We search for the biaxial strain in the (100) plane that brings the band gap of WMoSeS3 (Cm) to 0.799 eV within 0.004 eV, using PBE+D3(BJ) in VASP. We can run calculations only at -3, -2, -1 and 0 %.

At 0 %, the first run yields 0.752 eV. Because the first run sits at an end of the range and falls short, the search continues on the one remaining side. Setting −2 % follows and yields 0.802 eV. That meets the target of 0.799 eV within the tolerance, and the search stops.